Here we search 14 antimony-doped crystals for a substitution energy of 1.134 eV. The tolerance is 0.200 eV. We calculate one candidate after the other with MACE-MPA-0+D3(BJ) in MACE.

First, the change in volume per atom of every candidate. Earlier calculations give these values:

\begin{tabular}{lrrr}
\hline
candidate & crystal structure & defect & change in volume (\%) \\
\hline
WSe2 & P6\_3/mmc & Sb-doped, cell of 24 atoms & 3.01 \\
W3MoSe8 & P-6m2 & Sb-doped, cell of 36 atoms & 0.23 \\
HfSn2SeS5 & P3m1 & Sb-doped, cell of 36 atoms & 0.17 \\
Zn2SiO4 & I-42d & Sb-doped, cell of 28 atoms & 4.04 \\
MoSeS & P-6m2 & Sb-doped, cell of 24 atoms & 3.23 \\
ZnS & R3m & Sb-doped, cell of 24 atoms & 2.73 \\
ZnCdSeS & P3m1 & Sb-doped, cell of 32 atoms & 0.73 \\
Ga4Te3Se & P-3m1 & Sb-doped, cell of 48 atoms & 0.14 \\
MgCdTe2 & P3m1 & Sb-doped, cell of 36 atoms & 1.18 \\
Ga4TeSe2S & P3m1 & Sb-doped, cell of 32 atoms & 1.39 \\
MgTiAu2Ge2 & R3m & Sb-doped, cell of 24 atoms & 2.07 \\
W3MoTe2Se6 & P3m1 & Sb-doped, cell of 48 atoms & 0.31 \\
WMoSe4 & C2/m & Sb-doped, cell of 24 atoms & 2.18 \\
Si2N2O & Cmc2\_1 & Sb-doped, cell of 30 atoms & 3.46 \\
\hline
\end{tabular}

We can lean on earlier results for antimony-doped crystals. In those, crystals with a larger change in volume per atom mostly had a higher substitution energy. The choice follows this trend.

1. We start with Sb-doped ZnS. The result is 3.170 eV.
2. We are above the target. So we look for a smaller change in volume per atom. Sb-doped MgCdTe2, at 1.18 %, gives 2.903 eV.
3. This is too high, so we go to a crystal with a smaller change in volume per atom. That is Sb-doped HfSn2SeS5, with 0.17 %. Its result is 1.373 eV.
4. The result is too high. We move to a smaller change in volume per atom and take Sb-doped Ga4Te3Se (0.14 %). It gives 0.849 eV.

After four runs, the search stops here without a match. The results so far, read together with the rule that guided the search, put the wanted change in volume per atom between 0.14 % and 0.17 %. None of the untried candidates falls in that range. The closest result was for Sb-doped HfSn2SeS5, at 1.373 eV.